Using HSE06 in the unnamed code, we look through 10 crystals that contain tellurium one by one for a volume per atom of 29.2 Å³, within 0.5 Å³.

We already have the mean atomic mass for all the candidates. It is given in the table below.

| candidate | mean atomic mass (u) |
|---|---|
| Sn3PbTe4 (Pm-3m) | 134.22 |
| ZnTe (zinc blende) | 96.49 |
| ZnBeTeSe (Pmm2) | 70.24 |
| ZnBeTeSe (Ima2) | 70.24 |
| TeO3 (Pnma) | 43.90 |
| BeTe (zinc blende) | 68.31 |
| ZnTe (wurtzite) | 96.49 |
| PdTe (NiAs type) | 117.01 |
| ZnBeTeSe (P222_1) | 70.24 |
| SnPb3Te4 (Pm-3m) | 156.34 |

Earlier results for crystals that contain tellurium show that those with a higher mean atomic mass mostly have a larger volume per atom, which guides the choice.

The first candidate is ZnBeTeSe (Pmm2), and its volume per atom comes out as 22.7 Å³.

The value falls short of the target, which points to a higher mean atomic mass. The next candidate is ZnTe (zinc blende), with 96.49 u, giving 29.0 Å³.

The result meets the target of 29.2 Å³, so this is the crystal we wanted.